Our target is a lattice parameter c of 13.454 Å for Ti2AlC (P6_3/mmc), with a tolerance of 0.020 Å. The setting we vary is the pressure, and each run uses PBE in the unnamed code. Runs are limited to 0, 3, 6, 9 and 12 GPa, and no other setting can be chosen.

The first run, at 0 GPa, gives 13.739 Å. So far the result is too high, and pressure usually shortens the lattice parameters. The search therefore moves to 3 GPa, on the side that corrects this, and obtains 13.635 Å. Fitting a straight line to the last two runs places the target at about 8.2 GPa. We take 9 GPa, the nearest available setting, which yields 13.455 Å. This meets the target within the tolerance, and the search is complete after three runs.